Finding a target mean nearest-neighbour distance among crystals that contain cobalt

Among 11 crystals that contain cobalt, we look for one whose mean nearest-neighbour distance equals 1.752 Å, within 0.030 Å, calculating one candidate after another with PBE in VASP.

We already know the mean atomic mass of each candidate. The values follow.

\begin{tabular}{lr}
\hline
candidate & mean atomic mass (u) \\
\hline
NaZr2CoH11 (C2/m) & 18.36 \\
ZrCo6SiGe5 (P6mm) & 64.31 \\
CoCu2AuP2 (Pmn2\_1) & 74.16 \\
Fe2CoO4 (F-43m) & 33.52 \\
TaAlCo4 (F-43m) & 73.94 \\
TiTaAlCo (Pmmm) & 78.68 \\
NbCo2 (CdI2 type) & 70.26 \\
Co3NiCu (Imm2) & 59.81 \\
CoMoSi (half-Heusler) & 60.99 \\
Mn3Co3C8 (R-3m) & 31.26 \\
CoNi2Pt (R-3m) & 92.85 \\
\hline
\end{tabular}

The choice follows a trend in earlier results for crystals that contain cobalt: where the mean atomic mass is higher, the mean nearest-neighbour distance is mostly larger as well.

A calculation on CoNi2Pt opens the search and returns 2.504 Å.

To bring the result down toward the target, we choose a lower mean atomic mass: Fe2CoO4 with 33.52 u, giving 1.938 Å.

Since the value is too high, the next choice is NaZr2CoH11, with a lower mean atomic mass of 18.36 u. The calculation returns 1.760 Å.

That identifies the crystal in question, which ends the search after three runs.